### Target electron affinity in films with (11-20) faces

The task is to find, among 10 films with (11-20) faces, one with an electron affinity of 3.486 eV, within 0.050 eV. Candidates are calculated one by one with PBEsol in Quantum ESPRESSO. Below are the candidates with their band gap, taken from earlier calculations.

```
candidate          crystal structure             film  band gap (eV)
Si(11-20)                        R-3  7.0 Å, H-capped            1.2
KSbO3(11-20)                     R-3           10.8 Å            2.4
AlN(11-20)                  wurtzite            9.4 Å            3.0
InAgGe2O6(11-20)                 R-3            7.8 Å            1.0
NaLaO2(11-20)                   R-3m            7.3 Å            2.4
GaBSbN(11-20)                    R3m            3.5 Å            1.4
Al2GaInP4(11-20)                P3m1            3.9 Å            2.0
Cd3HgTe3Se(11-20)                R3m           11.3 Å            1.0
SiGe(11-20)                     P3m1  7.8 Å, H-capped            1.1
AlInAs2(11-20)                   R3m            4.2 Å            1.7
```

The choice is guided by earlier results. For films with (11-20) faces, a larger band gap mostly means a smaller electron affinity. We start with Si(11-20), which gives 3.622 eV. Above target. We move to a larger band gap and calculate GaBSbN(11-20), at 1.4 eV. This gives 3.514 eV. The result matches the target within the tolerance. The search ends with this crystal after two runs.